### How the biaxial strain in the (001) plane controls the volume per atom of TlAgI2 (I4/mcm)

Using PBEsol in CP2K 2026.2, we look for the biaxial strain in the (001) plane that brings the volume per atom of TlAgI2 (I4/mcm) to 32.458 Å³, within 0.030 Å³. What we have to work with is a fixed set of settings, namely -1, -0.5, 0, +0.5 and +1 %.

First we try +1 %. That gives 32.818 Å³. The value so far is too high, and since stretching a crystal usually gives it more volume, the next setting to try is +0.5 %, which gives 32.645 Å³. A straight line through the last two runs reaches the target at about −0.04 %. The nearest setting we can use is 0 %, and it gives 32.471 Å³. That result is within the tolerance, and the search ends.